The question is which of 11 crystals of space group P6_222 has a transverse speed of sound of 1.73 km/s, within 0.10 km/s. We calculate the transverse speed of sound with PET-OMAD-S in UPET, one candidate at a time.

To guide the choice, the table gives the mean atomic mass of every candidate, which we already have.

| candidate | mean atomic mass (u) |
|---|---|
| MoSi2 | 50.7 |
| CrSi2 | 36.1 |
| WSn2 | 140.4 |
| MoPb2 | 170.1 |
| NbGe2 | 79.4 |
| VSi2 | 35.7 |
| WSi2 | 80.0 |
| TaSi2 | 79.0 |
| SrPt2Si | 126.5 |
| MoSn2 | 111.1 |
| WPb2 | 199.4 |

Within crystals of space group P6_222, earlier results link a higher mean atomic mass to a lower transverse speed of sound in most cases. This relation shapes the choice of candidates.

A first run for SrPt2Si yields 2.04 km/s. Since the value is too high, we picked WSn2, which has a higher mean atomic mass of 140.4 u. The result is 2.37 km/s. For WSn2 the value went the wrong way, which shows that the mean atomic mass alone does not decide the outcome. Since the value is too high, we picked MoPb2, which has a higher mean atomic mass of 170.1 u. The result is 1.74 km/s. The result lies close enough to 1.73 km/s, which makes this crystal the one we wanted. The search ended after three runs.